The target is a transverse strain of 0.25 % for Mg2Zn2Si4P3N5 (P1), with a tolerance of 0.05 %. The setting varied is the strain along [100] under uniaxial stress. Each run uses PET-OMat-S in UPET. Only the settings -2, -1, +1 and +2 % were available for the runs.

The starting point is −2 %. It gives 0.58 %.
The value obtained so far is too high. Since a crystal that is stretched in one direction usually shrinks across it, the search moves to +1 %. This run gives −0.24 %.
A linear estimate from the last two points puts the target near −0.8 %. We run at −1 %, the closest setting available. The result is 0.28 %.
This value meets the target of 0.25 % within the tolerance. The search is complete.